The question was which of 9 crystals that contain zinc comes to a mean nearest-neighbour distance of 2.430 Å, within 0.020 Å. I calculated the mean nearest-neighbour distance one candidate at a time with r2SCAN in VASP.

For every candidate the mean atomic mass was already available, as the table below shows.

| candidate | mean atomic mass (u) |
|---|---|
| CsZn4As3 (P4/mmm) | 77.40 |
| Zn5HgSe6 (Pm) | 83.44 |
| Zn2Al3 (P-3m1) | 42.34 |
| Zn2Cu4GeSnSe8 (C2) | 75.50 |
| HfZnCu2Se4 (I-42m) | 85.86 |
| Mg2ZnCuO4 (P4/mmm) | 30.19 |
| ZnCd3Se2S2 (Cm) | 78.08 |
| Zn2AlCuTe4 (I-4) | 91.46 |
| MgZn2O3 (Imm2) | 33.84 |

For crystals that contain zinc, earlier results show the mean atomic mass and mean nearest-neighbour distance mostly rise together: where the mean atomic mass is higher, the mean nearest-neighbour distance is mostly larger as well. That guided the choice.

For Zn2AlCuTe4, the first one I calculated, the result was 2.602 Å. This was too high, which called for a lower mean atomic mass. I chose Zn2Cu4GeSnSe8 at 75.50 u, and the result was 2.422 Å. This is therefore the crystal the search was meant to find, reached after two runs.